The question here is at which pressure the melting point of WSi2 (I4/mmm) comes within 10.0 K of 2439.1 K. I answered it with r2SCAN calculations in VASP. Melting was simulated with a machine-learned potential, and the result corrected to r2SCAN. The answer has to come from runs at 0, 1.5, 3, 4.5 and 6 GPa, as I cannot run at any other setting.

My first run was at 0 GPa, and the result is 2307.4 K.

My first run used a setting at one end of the range, and its value came out too low. That leaves only the settings on one side, so I ran 3 GPa next. It gives 2436.0 K. I accepted this value, since it lies within the tolerance, and made no further runs.